The aim was a density of 5.93 g/cm³ for ScInN2 (C2/m), with a tolerance of 0.10 g/cm³, reached by varying the share of In replaced by Al. All runs were done in VASP at the PBEsol level. Runs were available for 0, 33.3, 66.7 and 100 %, and only for these.

The search began at 100 %, which gave 4.20 g/cm³. With the first run at the end of the range and its value too low, only one direction was left to search. The run at 66.7 % followed and returned 5.09 g/cm³. From the last two runs, a linear estimate placed the target near 35 %. Since 33.3 % was the closest available setting, it was used, giving 5.88 g/cm³. This lay close enough to 5.93 g/cm³, and the search was ended after three runs.